So here's the problem: for BaTiO3 (P4mm), what strain along [110] under uniaxial stress gives a uniaxial stress of 5.3 GPa, to within 0.5 GPa? We'll work it out with SevenNet-l3i5 calculations in SevenNet. Runs exist for -2.4, -1.2, +1.2 and +2.4 %. Those are the only settings we can pick from.

Starting at +1.2 %, the result is 2.6 GPa. The current value is too low. It is known that more stretching needs more tensile stress. Following that, the next setting is +2.4 %, with a result of 5.2 GPa. Since this is within the tolerance of the target value, there is no need for another run.